**Selecting a crystal from the crystals that contain lithium by its maximum zone-centre phonon frequency without LO shift**

To find a crystal among 13 crystals that contain lithium with a maximum zone-centre phonon frequency without LO shift of 726 cm⁻¹ (within 20 cm⁻¹), candidates were calculated one after another at the MACE-MPA-0+D3(BJ) level using MACE 0.3.16. The mean atomic mass of each candidate, which was already known, is listed in the following table.

```
candidate	structure	mean atomic mass (u)
BaLiF3	cubic perovskite	40
LiAsBr4	C2/m	67
Li7Ag2N3	R-3m	26
Li2TaAsO6	R-3	37
LiPSe2	Cm	49
LiCuAg6O4	C2	65
LiTaN2	R-3m	54
NaLiO	I4/mmm	15
LiInS2	R-3m	46
LiSbSe2	Cm	72
Li7Cu2N3	R-3m	18
Li2MgTa2O7	I4/mmm	43
Li2TaSbO6	R-3	41
```

Since earlier results for crystals that contain lithium show that a higher mean atomic mass mostly goes with a lower maximum zone-centre phonon frequency without LO shift, the candidates are chosen with this in mind. The search starts with LiAsBr4, which yields a maximum zone-centre phonon frequency without LO shift of 296 cm⁻¹. The value lies below the target, and the next candidate, Li2TaAsO6, has a lower mean atomic mass of 37 u. It yields 846 cm⁻¹. A linear estimate from the last two results places the target near a mean atomic mass of 44 u. The closest remaining candidate is Li2MgTa2O7, with 43 u. It gives 858 cm⁻¹. The value for Li2MgTa2O7 departs further from the target, against the expected trend, so the mean atomic mass is evidently not the only factor. With the result above the target, we turned to LiTaN2, whose mean atomic mass of 54 u is higher, and found 725 cm⁻¹. Since this lies within the tolerance, this crystal is the one that was looked for, and four runs were needed in all.